Targeting a given net spin moment per atom within crystals of space group Amm2

Calculations with LDA in FLEUR were performed for one candidate at a time, to identify which of 8 crystals of space group Amm2 has a net spin moment per atom of 1.5 μB within 0.1 μB. Atomic positions and cell parameters were taken from earlier relaxations with PBEsol. The table below lists the density of states near the Fermi level of each candidate as known from earlier calculations.

```
candidate,DOS within 0.2 eV of the Fermi level (states/eV per atom)
Ti3Mn3InBi,0.945
Ti3Mn3InAs,0.997
FeNiB2,0.533
MnFeNi3Pd3,0.743
FePtB2,0.600
FeCoB2,0.730
MnFePd3Pt3,0.838
MnFeCo3Pd3,1.114
```

Earlier results for crystals of space group Amm2 show that those with a higher density of states near the Fermi level mostly have a larger net spin moment per atom. This trend guided the choice of candidates.

The calculation for FePtB2, taken first, yields 0.2 μB. The result is too low. The next candidate, MnFeCo3Pd3, has a higher density of states near the Fermi level (1.114 states/eV per atom) and gives 1.5 μB. The result matches the target of 1.5 μB within the tolerance, so this is the crystal sought.